## Share of Nb replaced by Ta as a means of fixing the lattice parameter c of NbN (I4_1md)

This experiment determines, with r2SCAN in GPAW 26.7.0, the share of Nb replaced by Ta at which NbN (I4_1md) has a lattice parameter c within 0.0020 Å of 10.2711 Å. The available settings are limited to 0, 25, 50, 75 and 100 %, and each run uses one of these.

At 0 % the first result is 10.2976 Å. The first run used an end setting of the range and its result was too high, so only settings on one side remain. The next is 25 %, which gives 10.2857 Å. Drawing a straight line through the two latest results puts the target near 56 %, so the next run is at 50 %. It gives 10.2721 Å. That lies within the tolerance, and no further runs are needed.